Which of 10 crystals of space group Cc has a minimum optical phonon frequency of 120.42 cm⁻¹, within 3.00 cm⁻¹? Candidates were calculated one after another with MACE-MPA-0 in MACE. Below, the candidates are listed together with their bulk modulus, taken from earlier calculations.

| candidate | bulk modulus (GPa) |
|---|---|
| Ge2PNO | 50.4 |
| TiSiN2O | 77.6 |
| Ca2MgTe3 | 30.1 |
| YNbMn2O6 | 102.0 |
| Ge2CSO | 43.2 |
| Nb2AsP | 196.8 |
| CuAgAsS3 | 45.4 |
| HfSiN2O | 122.3 |
| Mg2SiGeO6 | 101.0 |
| ZrSiN2O | 121.0 |

For crystals of space group Cc, earlier results indicate that the minimum optical phonon frequency is mostly higher where the bulk modulus is higher. This served as a guide in the search.

The first candidate, YNbMn2O6, gives a minimum optical phonon frequency of 79.03 cm⁻¹. The result falls short of the target. Moving to a higher bulk modulus, we calculated Nb2AsP (196.8 GPa) and obtained 119.84 cm⁻¹. Since its value matches the target of 120.42 cm⁻¹ within the tolerance, this crystal is the one that was looked for.